**Looking for the pressure that gives ReMoTe4 (P-6m2) the wanted density**

At which pressure does the density of ReMoTe4 (P-6m2) come to 8.268 g/cm³, give or take 0.040 g/cm³? We answer this with rVV10 runs in the unnamed code. The available settings are limited to 0, 1, 2, 3 and 4 GPa, and the answer must be sought among these.

Starting point 0 GPa, result 8.175 g/cm³. The value so far is too low. Since pressure raises the density, the next run uses 1 GPa, which gives 8.390 g/cm³. This search ends without a match. The target, 8.268 g/cm³, lies between the results of the neighbouring settings 0 GPa and 1 GPa, and neither is close enough. 0 GPa comes nearest, giving 8.175 g/cm³. A linear estimate puts 8.268 g/cm³ at roughly 0.4 GPa.